We looked for a crystal with a Young's modulus of 84.2 GPa, give or take 8.0 GPa, among 12 crystals of 5 elements. Candidates were calculated one by one with SevenNet-0 in SevenNet 0.13.0.

The formation energy of every candidate is already known from earlier calculations:

| candidate | structure | formation energy (eV/atom) |
|---|---|---|
| Al4B4Sb2As5P | P1 | -0.035 |
| Ba4Zr2TiNbO12 | I4/mmm | -3.117 |
| LaScAlBiO6 | R3 | -2.702 |
| K2Al2TeSO2 | Pmm2 | -1.520 |
| Sc4GaInBi2N8 | Cmmm | -0.647 |
| TiSi2GeN4O2 | P1 | -1.427 |
| Fe2CoNiPt3Rh | Pm | -0.102 |
| BaSrHfTiO6 | P4/nmm | -3.266 |
| ScBiSb2Te3Se3 | Pm | -0.539 |
| Ba2Na4SrCaBi4 | C2/m | -0.716 |
| Sc2AlGa3In2O12 | R3 | -2.327 |
| BaSrHfTiO6 | Cm | -3.280 |

Since earlier results for crystals of 5 elements show a higher formation energy mostly going with a lower Young's modulus, the search follows that pattern when choosing candidates.

The first candidate is LaScAlBiO6, with a Young's modulus of 119.3 GPa.

Since that is too high, we pick Sc2AlGa3In2O12, whose formation energy is higher at -2.327 eV/atom. Its result is 176.0 GPa.

That went the wrong way: Sc2AlGa3In2O12 is further from the target, which shows that the formation energy doesn't decide everything. We carry on. Since that is too high, we pick Sc4GaInBi2N8, whose formation energy is higher at -0.647 eV/atom. Its result is 219.6 GPa.

With Sc4GaInBi2N8, the result moved away from the target instead of toward it. The formation energy isn't all that counts, so we go on with the search. Since that is too high, we pick Al4B4Sb2As5P, whose formation energy is higher at -0.035 eV/atom. Its result is 82.3 GPa.

So this is the crystal we were looking for.